The search covered 11 crystals that contain magnesium, and the aim was a band gap of 4.5 eV, within 0.1 eV. The band gap was obtained for each candidate in turn with PW91 in FLEUR MaX-R8.1. The atomic positions and cells had been relaxed with PBE before the present calculations were made.

The values of the mean atomic mass, known in advance for each candidate, are collected below.

| candidate | structure | mean atomic mass (u) |
|---|---|---|
| MgBe8CdCu2 | P-4m2 | 27.99 |
| Mg6ZnCdSe8 | C2/m | 59.71 |
| Mg2Ni3P | R-3m | 42.61 |
| Mg7ZnO8 | P2/m | 22.72 |
| MgZnO2 | R-3m | 30.42 |
| MgTlH3 | cubic perovskite | 46.34 |
| MgCdSeS | Pmm2 | 61.94 |
| MgIr3N | Pm-3m | 122.99 |
| MgO | rock salt | 20.15 |
| Mg3Au | P6_3/mmc | 67.47 |
| Mg2Si | antifluorite | 25.56 |

Among crystals that contain magnesium, a higher mean atomic mass had mostly gone with a smaller band gap in earlier results. The choice of candidates followed this trend.

The first candidate was Mg7ZnO8, whose band gap came out at 3.7 eV.

This was too low, so a crystal with a lower mean atomic mass was taken next: MgO, whose mean atomic mass was 20.15 u. It gave 4.5 eV.

The crystal examined last was accordingly the one being looked for.